At what pressure is the Fermi velocity of Sn (Pm-3m) equal to 13.73 ×10⁵ m/s, within 0.03 ×10⁵ m/s? PBEsol calculations in GPAW 26.7.0 give the answer. The search is limited to 0, 2, 4 and 8 GPa, as runs at other settings are not possible.

The search starts at 0 GPa, with a result of 13.36 ×10⁵ m/s. Starting at the extreme setting left a value that is too low. Every remaining setting lies on one side. The next run uses 4 GPa and gives 13.71 ×10⁵ m/s. This is within the tolerance of the target, so the search ends.